Finding the biaxial strain in the (001) plane at which Zn4Cd2Te3S3 (Cm) has the volume per atom we want

Take Zn4Cd2Te3S3 (Cm). We change its biaxial strain in the (001) plane until the volume per atom is 25.770 Å³, within 0.040 Å³. The calculations are Stillinger-Weber, done in LAMMPS 22 Jul 2025. The catch is that runs exist for 0, +1, +2 and +3 % and for nothing in between.

Start with 0 %. The value comes out at 25.529 Å³. The value came out too low. What we know is that stretching a crystal usually gives it more volume. So +2 % is the sensible next step. It gives 26.026 Å³.

Draw a straight line through the last two runs. It hits the target at about +1.0 %. The nearest setting we can use is +1 %, and it gives 25.776 Å³. That result falls inside the tolerance. The search ends here, with three runs in total.